Worked example: a target formation energy among crystals that contain gallium

Find, among 11 crystals that contain gallium, one with a formation energy of −0.4338 eV/atom within 0.0400 eV/atom. Each candidate is calculated in turn with PET-OMat-S in UPET.

From earlier calculations, the candidates have the following values of mean nearest-neighbour distance.

| candidate | mean nearest-neighbour distance (Å) |
|---|---|
| GaInSe3 (R3c) | 2.5783 |
| AlGaBi2 (R3m) | 2.7979 |
| Ga3Sb2As4P (R3m) | 2.5282 |
| AlGa4InN6 (Cm) | 1.9586 |
| Al2GaAs2P (P3m1) | 2.4337 |
| Al4GaP5 (R3m) | 2.3838 |
| Al2GaN3 (I-4m2) | 1.9155 |
| YGaIn3N5 (R3m) | 2.1327 |
| Al2Ga2AsN3 (Pm) | 1.9942 |
| Al5Ga2InAs2N6 (Imm2) | 2.0138 |
| LiGaS2 (R3m) | 2.2679 |

Earlier results for crystals that contain gallium show mean nearest-neighbour distance and formation energy mostly rising together: a larger mean nearest-neighbour distance, a higher formation energy. The next candidate is chosen accordingly. Calculating AlGaBi2 first yields a formation energy of 0.0755 eV/atom. Too high, so the next pick has a smaller mean nearest-neighbour distance: Al4GaP5, 2.3838 Å, giving −0.5881 eV/atom. A linear estimate places the target at about 2.4801 Å in mean nearest-neighbour distance. Of the remaining crystals, Al2GaAs2P (2.4337 Å) is nearest. Result: −0.4710 eV/atom. The search ends at Al2GaAs2P, which gives −0.4710 eV/atom, after three runs.